## The net spin moment per atom of crystals that contain nickel compared with a target value

A crystal with a net spin moment per atom of 1.575 μB, to within 0.040 μB, is to be found among 9 crystals that contain nickel. Each candidate is calculated in turn with rVV10 in VASP. For each candidate, the mean nearest-neighbour distance had already been calculated. These values are collected in the table below.

```
candidate,mean nearest-neighbour distance (Å)
MnCoNiSn (F-43m),2.628
InCo2Ni (I4/mmm),2.635
NiH2O2 (C2/m),1.201
CoNi2PtB2 (Fmm2),2.176
MnCoNi2B2 (Fmm2),2.136
MnCoNiSi (F-43m),2.462
CdNiCl4 (C2/m),2.480
NiCuH4O4 (P-1),1.190
FeNi (WC type),2.524
```

The choice was guided by earlier results for crystals that contain nickel, in which the net spin moment per atom is mostly larger where the mean nearest-neighbour distance is larger.

NiCuH4O4 is calculated first. A net spin moment per atom of 0.300 μB is obtained.

The last value lies below the target. Moving to a larger mean nearest-neighbour distance, FeNi (2.524 Å) is calculated, and 1.573 μB is obtained.

The target of 1.575 μB is matched within the tolerance by this crystal, and the search was closed after two runs.